### Selecting among films with (11-20) faces that contain magnesium by density of states near the Fermi level

Among 12 films with (11-20) faces that contain magnesium, one is sought whose density of states near the Fermi level is 1.48 states/eV per atom, within 0.05 states/eV per atom. Each candidate is calculated in turn, using PBEsol in VASP 6.6.1.

Earlier calculations give the mean nearest-neighbour distance for every candidate. They are listed below.

```
candidate	crystal structure	film	mean nearest-neighbour distance (Å)
MgSnSb2(11-20)	R3m	6.9 Å	2.778
Lu2YMg3(11-20)	–	10 Å, Y at the surface	3.212
MgSiAs2(11-20)	P3m1	6.0 Å	2.402
CaMgSi(11-20)	P-6m2	4.6 Å	2.767
MgZrSb2(11-20)	R-3m	6.0 Å	2.868
Lu2Mg3Sc(11-20)	–	10 Å, Sc at the surface	3.143
Mg2ZnNiSn2(11-20)	R3m	8.7 Å	2.579
MgBi(11-20)	WC type	9.1 Å	3.008
MgAl2Si2(11-20)	–	8 Å, Al at the surface	2.540
Mg4AlSb(11-20)	R-3m	7.0 Å	2.783
Mg2Zr5Hf3(11-20)	–	8 Å, Mg at the surface	3.029
MgCu3(11-20)	R-3m	4.1 Å	2.475
```

Earlier results for films with (11-20) faces that contain magnesium show that those with a larger mean nearest-neighbour distance mostly have a higher density of states near the Fermi level. This guides the choice.

The first calculation is for MgAl2Si2(11-20). Its density of states near the Fermi level is 0.13 states/eV per atom. Since this is too low, Lu2YMg3(11-20) is chosen next. Its mean nearest-neighbour distance, 3.212 Å, is larger. It gives 1.47 states/eV per atom. This crystal is the one sought. The search took two runs.